We search 12 crystals that contain sulfur for a maximum zone-centre phonon frequency without LO shift of 271 cm⁻¹, within 8 cm⁻¹, calculating one candidate at a time with PET-OMAD-S+D3(BJ) in UPET 0.3.1.

Each candidate's mean atomic mass is known already. These values are listed below.

| candidate | mean atomic mass (u) |
|---|---|
| Mo2TeSe2S (P3m1) | 84.9 |
| Bi2S3 (R-3m) | 102.8 |
| MoSeS (P-6m2) | 69.0 |
| YBi2SbS6 (Cm) | 82.1 |
| MgCdHgS3 (P3m1) | 72.2 |
| SiS2 (P6_222) | 30.7 |
| Sb2S3 (R-3m) | 67.9 |
| Hg6SeS5 (P-4m2) | 120.2 |
| Al4Te2SeS (P3m1) | 59.3 |
| WMoS4 (P-6m2) | 68.0 |
| NaTaSeS (P-6m2) | 78.7 |
| Mo4Te5S3 (Pm) | 93.2 |

Within crystals that contain sulfur, those with a higher mean atomic mass have in earlier results mostly shown a lower maximum zone-centre phonon frequency without LO shift, so the mean atomic mass serves as a guide when choosing among the candidates. The search starts with NaTaSeS, for which the result is 378 cm⁻¹. The result is too high, so we pick Mo4Te5S3, which has a higher mean atomic mass of 93.2 u. Its calculation gives 402 cm⁻¹. The result for Mo4Te5S3 does not follow the expected trend and lies further from the target. So the mean atomic mass is not all that counts, and the search goes on. Since the result is above the target, we turn to a crystal with a higher mean atomic mass, namely Hg6SeS5 (120.2 u). It gives 276 cm⁻¹. This crystal satisfies the target of 271 cm⁻¹, which ends the search.